Locating a crystal with a specified formation energy among crystals that contain tantalum

This search aimed to find, among 10 crystals that contain tantalum, one whose formation energy came within 0.090 eV/atom of -2.721 eV/atom. Each candidate was calculated in turn with PBEsol using VASP. The table below lists the mean nearest-neighbour distance of the candidates, as obtained in earlier calculations.

| candidate | mean nearest-neighbour distance (Å) |
|---|---|
| TiTa4NbC6 (P3m1) | 2.2057 |
| TiTaO4 (Cmc2_1) | 1.9290 |
| TaNb3O8 (Cmmm) | 2.0109 |
| HfTa2NbC4 (R3m) | 2.2315 |
| TaNi2 (I4/mmm) | 2.5693 |
| Ta3CN2 (P-3m1) | 2.2228 |
| K2TaPO6 (Fm-3m) | 1.9495 |
| LiTa2AgO6 (R-3) | 2.0236 |
| Ta3VN2 (P3m1) | 2.1074 |
| TaW2Mo (C2/c) | 2.7445 |

For crystals that contain tantalum, a larger mean nearest-neighbour distance had mostly coincided with a higher formation energy in earlier results, so candidates were selected with this in mind.

First, Ta3VN2 was calculated, with a result of -0.955 eV/atom. The result was too high. A candidate with a smaller mean nearest-neighbour distance was therefore chosen, K2TaPO6 at 1.9495 Å, and it gave -2.280 eV/atom. This was too high, so a crystal with a smaller mean nearest-neighbour distance was tried next: TiTaO4, with a mean nearest-neighbour distance of 1.9290 Å. It gave -2.794 eV/atom. The search therefore ended with this crystal, which came within the tolerance of the target.